**Search over biaxial strain in the (11-20) plane for a target volume per atom in InN (wurtzite)**

The aim is to find the biaxial strain in the (11-20) plane for which InN (wurtzite) has a volume per atom of 16.54 Å³, with a tolerance of 0.02 Å³. Each run is a calculation with PW91 in SIESTA. Results can be looked up for the settings -1, -0.5, 0, +0.5 and +1 %, but not for any intermediate setting.

A first calculation at 0 % yields 16.44 Å³. At this point the result is too low. It is known that stretching a crystal usually gives it more volume. The search therefore continues with +0.5 %, and the value becomes 16.54 Å³. The result lies within the tolerance, and no further runs are needed.